The goal is a crystal with a Young's modulus of 85.83 GPa, within 4.00 GPa, from among 16 crystals of space group P3m1. Each candidate is computed separately using r2SCAN in GPAW 26.7.0.

Earlier calculations give the volume per atom for every candidate. The values are as follows.

```
candidate,volume per atom (Å³)
Al3SbP2,23.3
AlGaInP3,22.2
SiGe,21.5
Si5Sn,22.4
Ga5InAs6,23.8
AlGa2SbP2,23.2
Zn3HgSe4,24.3
Zn3HgSeS3,21.7
Cd3TeS2,28.3
AlIn2As3,26.5
Pb3TeSeS,30.1
HgZnTe2,31.8
In3SbP2,28.6
Cd4TeSeS2,28.4
ZnCdHgS3,23.6
Ga3SbP2,23.1
```

Earlier results for crystals of space group P3m1 show that those with a larger volume per atom mostly have a lower Young's modulus. This guides the choice.

The calculation for Pb3TeSeS, the first candidate, yields 71.10 GPa. To raise the value, a candidate with a smaller volume per atom is taken: In3SbP2, at 28.6 Å³. The result is 73.82 GPa. A linear estimate places the target at a volume per atom of about 22.0 Å³. Among those not yet calculated, AlGaInP3 comes closest with 22.2 Å³. It yields 114.47 GPa. A straight line through the two most recent points reaches the target at a volume per atom of roughly 26.7 Å³. The nearest candidate left is AlIn2As3, at 26.5 Å³, and its result is 85.26 GPa. This crystal fulfils the condition. The search ends after four runs.